At what strain along [001] under uniaxial stress does the density of states near the Fermi level of Nb5Co4W (P4/mmm) reach 1.117 states/eV per atom, to within 0.005 states/eV per atom? We answer this with r2SCAN+SOC calculations in the unnamed plane-wave code. The crystal structures had been relaxed beforehand with a different method, r2SCAN. Since calculations could be done at -0.75, 0, +0.75 and +1.5 % only, the question must be answered among these values.

At +0.75 %, the starting point, the result is 1.083 states/eV per atom. This is too low, and a single run does not tell us which way to move, so a second run is made at +1.5 %. It gives 1.118 states/eV per atom. We have thus reached 1.117 states/eV per atom within the tolerance, and the search finishes here.